# Search among crystals of space group R-3m for a target density

Target: a density of 7.7 g/cm³, within 0.1 g/cm³. Candidates: 10 crystals of space group R-3m. Each is calculated in turn with PBE+D3(BJ) in Quantum ESPRESSO. For every candidate, the mean atomic mass is already known. It is listed below.

| candidate | mean atomic mass (u) |
|---|---|
| AlGa | 48 |
| PbBi6Te10 | 161 |
| CdBr2 | 91 |
| Sb2Te3 | 125 |
| Al2PN | 25 |
| Al2Te2Se | 78 |
| CdI2 | 122 |
| Bi2Te2S | 141 |
| LiBiBr4 | 89 |
| CdCl2 | 61 |

The choice follows a trend seen in earlier results for crystals of space group R-3m. There, a higher mean atomic mass mostly means a higher density.

The first candidate is PbBi6Te10. Its density is 8.0 g/cm³.

The result is above the target. Bi2Te2S has a lower mean atomic mass (141 u) and is tried next. It gives 7.7 g/cm³.

This is the one that was looked for, with the target of 7.7 g/cm³ met.